Control of density in GaRu (CsCl type) by biaxial strain in the (110) plane

In this example, runs with LDA in SIESTA are made at different settings of biaxial strain in the (110) plane until the density of GaRu (CsCl type) lies within 0.02 g/cm³ of 10.52 g/cm³. Calculations are available only at the following settings: -1, 0, +1 and +2 %.

The first run, at -1 %, gives 10.88 g/cm³.

The current value is too high, and stretching a crystal usually lowers its density. Accordingly, +1 % is chosen next. It gives 10.63 g/cm³.

A straight line through the last two points puts the target near +1.9 %. We run at +2 %, the nearest available setting, and obtain 10.51 g/cm³.

This is within the tolerance, so the search ends.